The volume per atom of Si3Ge9Sn4 (P3m1) depends on the strain along [0001] under uniaxial stress. Runs with PET-OMAD-S in UPET 0.3.1 are used to find where it comes to 25.41 Å³, within 0.03 Å³. Runs can only be done at -1.5, 0, +1.5 and +3 %. Nothing in between is available.

A first run at 0 % gives a value of 24.99 Å³. We know that stretching a crystal usually gives it more volume. With the value so far too low, the next setting to try is +1.5 %. It gives 25.20 Å³. From a linear estimate through the last two points, the target lies near +3.0 %. The closest available setting, +3 %, yields 25.43 Å³. That is close enough to the target of 25.41 Å³, so the search stops here after three runs.